Which of 9 crystals that contain copper has a Debye temperature of 222.96 K, within 6.00 K? We calculate the Debye temperature with PET-MAD-S 1.6 in UPET, one candidate at a time. Each candidate comes with a known mean atomic mass, listed here:

```
candidate,structure,mean atomic mass (u)
Rb5CuSe3,P-62m,81
CuAgSb2S4,Pmn2_1,68
TiCu2HgTe4,I-42m,111
In8CuAg3,C222,109
ZnCu2SiSe3S,P1,61
GaCuTeS,Cc,73
BaSrCu2S2F2,P4mm,57
Cu2HgSiTe3Se,Cc,102
AlCuTe2,R3m,86
```

To choose, we use what earlier results show for crystals that contain copper. Those with a higher mean atomic mass mostly have a lower Debye temperature.

1. First candidate: Rb5CuSe3. Its Debye temperature is 131.56 K.
2. This is too low, so we go to a crystal with a lower mean atomic mass. That is BaSrCu2S2F2, with 57 u. Its result is 307.81 K.
3. A linear estimate through the last two points gives a mean atomic mass of about 69 u. Among the remaining crystals, CuAgSb2S4 is nearest (68 u). We get 224.95 K.

That is close enough to 222.96 K. This crystal is the one we wanted.